Tuning the minimum direct gap of ZrSi4GeN8 (I-4) by biaxial strain in the (001) plane

The minimum direct gap of ZrSi4GeN8 (I-4) is to reach 3.32 eV, within 0.02 eV, by a suitable choice of biaxial strain in the (001) plane. Calculations with mBJ in VASP find it. All crystal structures had first been relaxed with r2SCAN. We may compute the crystal at -1.6, -0.8, 0, +0.8 and +1.6 % and at no other setting.

The first run, at 0 %, gives 3.59 eV. One run above the target fixes no direction, so a second is made at +0.8 %, giving 3.48 eV.

By a straight line through the last two runs, the target lies at about +1.96 %. Running +1.6 %, the closest available, yields 3.33 eV. This is within the tolerance, and the search stops here, after three runs.